## Search among crystals that contain oxygen for a target maximum zone-centre phonon frequency without LO shift

Among 10 crystals that contain oxygen, the one with a maximum zone-centre phonon frequency without LO shift of 706.44 cm⁻¹, within 20.00 cm⁻¹, is sought. The maximum zone-centre phonon frequency without LO shift is calculated with PBE+D3 in CP2K for one candidate at a time. Values of volume per atom from earlier calculations are given for each candidate in the following table.

```
candidate  structure  volume per atom (Å³)
SnPbO2          P4mm                  19.8
Bi4PIO4         C2/m                  20.6
SnO           P4/nmm                  18.6
Cu2O           Pn-3m                  13.2
Ge2CO2         I-4m2                  12.4
Ba2SbPO6       Fm-3m                  13.7
LuGa3O6           Cm                  12.0
CuBiO2          P3m1                  17.0
PbO           P4/nmm                  21.2
Ba2O3         I4_1md                  19.6
```

Among crystals that contain oxygen, earlier results show that the maximum zone-centre phonon frequency without LO shift is mostly lower where the volume per atom is larger. The candidates are chosen with this in mind.

The search starts with SnO, which gives 445.19 cm⁻¹.

This result is below the target, so a crystal with a smaller volume per atom is taken next: Cu2O, whose volume per atom is 13.2 Å³. It gives 627.99 cm⁻¹.

A smaller volume per atom is sought in the next candidate because the last result lies below the target. This leads to LuGa3O6, with 12.0 Å³, which gives 710.31 cm⁻¹.

The target is thereby met within the tolerance, and this crystal is taken as the one looked for.